The task is to locate the pressure at which Ba2Bi2O5 (P2_1/c) reaches a volume per atom of 17.50 Å³, with a tolerance of 0.10 Å³. Calculations were done with PBEsol in VASP. Only the following settings can be checked: 0, 1.5, 3 and 4.5 GPa.

Starting at 0 GPa yields 18.37 Å³. Current result: too high. It is known that pressure lowers the volume per atom. That points to 3 GPa, which gives 17.31 Å³.

The runs at 0 GPa and 3 GPa fall on either side of the target. At 1.5 GPa, in between, the value is 17.81 Å³. Between 1.5 GPa and 3 GPa, which are adjacent settings, the results straddle the target of 17.50 Å³. Neither falls within tolerance, so the search stops with no setting found. 3 GPa comes closest with 17.31 Å³, and a straight line between the two results gives roughly 2.4 GPa.